# Finding the biaxial strain in the (11-20) plane at which Te (P3_121) reaches a given density

The density of Te (P3_121) should reach 6.576 g/cm³, within 0.010 g/cm³. The biaxial strain in the (11-20) plane needed for this is found from PBE+D3(BJ) calculations in VASP. Calculations are available only at the following settings: -1.5, -0.75, 0, +0.75 and +1.5 %.

Starting at 0 %, the value comes out as 6.615 g/cm³.

Because stretching a crystal usually lowers its density and the value so far is too high, +1.5 % is the setting to try next. It gives 6.497 g/cm³.

A linear estimate from the last two runs points to about +0.50 %. The closest setting available is +0.75 %, which gives 6.555 g/cm³.

The search ends without a setting that meets the target. The settings 0 % and +0.75 % are adjacent, and their results enclose 6.576 g/cm³, yet both lie outside the tolerance. Of the two, +0.75 % comes closest with 6.555 g/cm³. Interpolating linearly gives about +0.49 %.

The runs described above are listed below in the order in which they were made.

| strain (%) | density (g/cm³) |
|---|---|
| 0 | 6.615 |
| 1.5 | 6.497 |
| 0.75 | 6.555 |